Calculations with TASK in GPAW are used to find out at which pressure the band gap of ZrHfSe4 (P-4m2) equals 1.15 eV, within 0.01 eV. The crystal structures used here had been relaxed beforehand with PBEsol. Only the following settings are available for runs: 0, 1, 2 and 3 GPa.

We begin at 0 GPa and obtain 1.19 eV. The result at the extreme setting exceeds the target, which leaves settings on a single side. Of these, 1 GPa is the next to run, and it returns 1.15 eV. Since this is within the tolerance, the search is finished after two runs.